From a set of 12 films that contain silver, a crystal with a surface energy of 1.042 J/m², within 0.030 J/m², is to be found by successive EAM calculations with LAMMPS 22 Jul 2025. Values of the mean nearest-neighbour distance from earlier calculations are given below for all candidates.

```
candidate       crystal structure    film  mean nearest-neighbour distance (Å)
NiCu4Ag(010)                   Cm   7.4 Å                                2.530
Mg2Ag5(001)                  C2/m  13.2 Å                                2.833
AgAu3Pd2(010)                C2/m  12.8 Å                                2.746
CoCu2Ag(11-20)               P3m1   3.9 Å                                2.505
AgAu5(110)                   C2/m   5.4 Å                                2.688
AgPb(110)               CsCl type  12.9 Å                                3.042
AgAu4(10-11)                 R-3m   7.6 Å                                2.748
TaAgW3(010)                    Cm   9.1 Å                                2.723
TiAg3(111)             Cu3Au type   9.4 Å                                2.843
CoAg(11-20)                  R-3m   4.0 Å                                2.563
Al2CuAg(11-20)              P-6m2   5.7 Å                                2.626
Ag3Au(11-20)                 R-3m   7.4 Å                                2.782
```

Candidates are selected on the basis that, for films that contain silver, earlier results mostly link a larger mean nearest-neighbour distance with a lower surface energy. Calculation of the first candidate, AgPb(110), gives 0.552 J/m². A smaller mean nearest-neighbour distance is sought next because the value is too low, and Mg2Ag5(001), with a mean nearest-neighbour distance of 2.833 Å, gives 0.906 J/m². Taking a straight line through the preceding two results, a mean nearest-neighbour distance near 2.753 Å is predicted. Among the remaining crystals, AgAu4(10-11) (2.748 Å) is nearest and yields 1.067 J/m². This crystal is therefore the one sought, and the search was ended after three runs.